The aim is to find, among 9 crystals of space group R-3m that contain antimony, a crystal whose density of states near the Fermi level is 0.66 states/eV per atom to within 0.02 states/eV per atom. The density of states near the Fermi level was computed with r2SCAN in GPAW, one candidate at a time.

Earlier calculations give the volume per atom of every candidate. These values are collected in the table below.

| candidate | volume per atom (Å³) |
|---|---|
| V3Sb2 | 17.9 |
| Zn2SbBr | 23.5 |
| AlSb | 22.5 |
| Mo3Sb2 | 19.6 |
| V3BiSb | 18.4 |
| Ta3Sb2 | 21.2 |
| GaInSb2 | 25.7 |
| Sb | 31.3 |
| MgGeSb2 | 24.9 |

Among crystals of space group R-3m that contain antimony, a larger volume per atom mostly goes with a lower density of states near the Fermi level, according to earlier results. This guides which candidate to try next.

A first calculation for MgGeSb2 gives 0.54 states/eV per atom.

This is below the target, so we turned to Zn2SbBr, whose volume per atom of 23.5 Å³ is smaller. Its result is 0.24 states/eV per atom.

Here the rule of thumb does not hold: Zn2SbBr moves the result away from the target. Other factors besides the volume per atom evidently matter, and the search continues. Since the result is too low, we moved to a smaller volume per atom and calculated V3Sb2 (17.9 Å³), obtaining 0.78 states/eV per atom.

Fitting a straight line to the last two results gives a volume per atom of about 19.1 Å³ for the target. The next candidate is Mo3Sb2 (19.6 Å³), the nearest one remaining, which gives 0.66 states/eV per atom.

This crystal satisfies the target of 0.66 states/eV per atom, which ends the search.